At what biaxial strain in the (001) plane does the in-plane stress of VBe12 (I4/mmm) reach 3.027 GPa, within 0.300 GPa? To be settled by PET-OMat-S calculations in UPET. Only -1, -0.5, +0.5 and +1 % can be run, and nothing else is available.

Run 1, at -0.5 %, gives -1.637 GPa. The result is too low, and more stretching needs more tensile stress. Moved to +0.5 % accordingly, which gives 1.601 GPa. From a linear estimate the target lies at about +0.94 %. The run at +1 %, as near as is available, gives 3.181 GPa. That meets the target of 3.027 GPa within tolerance. No further runs needed.